The Fermi velocity of Al3Mo (I4/mmm) was to be brought to 2.890 ×10⁵ m/s, within 0.020 ×10⁵ m/s, by choice of the strain along [110] under uniaxial stress. The runs used PBEsol in VASP. The set of settings was fixed in advance at -0.8, 0, +0.8 and +1.6 %, so runs could be made at these values only.

The run at 0 % came first and gave 3.106 ×10⁵ m/s. The result exceeded the target, but a single run gave no direction. A second run at −0.8 % gave 3.226 ×10⁵ m/s. A straight line through the last two runs reached the target at about +1.44 %. The nearest setting available, +1.6 %, gave 2.877 ×10⁵ m/s. The result fell within the tolerance, and no further runs were needed.